Which of the crystals of space group R3 reaches a target formation energy

Among 9 crystals of space group R3, we look for a formation energy of -1.939 eV/atom within 0.100 eV/atom, computing each candidate with PBE in CP2K.

Before the search starts, we list the mean nearest-neighbour distance of each candidate from earlier calculations.

```
candidate	mean nearest-neighbour distance (Å)
Y2ScBiO6	2.19
Co3NiSi4	2.33
Co3PtSi4	2.36
La2LuInO6	2.25
Co3PdSi4	2.35
AlB2N3	1.63
TaNbCu2O6	1.98
Pd4TeS7	2.27
Na2TiMoO6	1.96
```

Among crystals of space group R3, a larger mean nearest-neighbour distance mostly goes with a higher formation energy, according to earlier results. We use this to pick the next candidate.

For Na2TiMoO6, the first candidate, we obtain a formation energy of -2.296 eV/atom. To raise the result, we pick TaNbCu2O6, whose mean nearest-neighbour distance is larger at 1.98 Å. The calculation gives -1.950 eV/atom. With its value inside the tolerance around the target of -1.939 eV/atom, this crystal completes the search after two runs.